We look for the pressure that gives GeSb2Se4 (I-4m2) a lattice parameter a of 5.6546 Å, within 0.0020 Å. Each run is a PET-OMAD-S calculation in UPET. Only the settings 0, 0.5, 1 and 1.5 GPa can be used for the runs.

The search starts at 0.5 GPa, with a result of 5.6404 Å. The value so far is too low. Since pressure usually shortens the lattice parameters, we move to 0 GPa. It gives 5.6555 Å. We are close enough to 5.6546 Å now, so we stop. In total we made two runs. If we interpolate between the runs, we get exactly 5.6546 Å at about 0.030 GPa.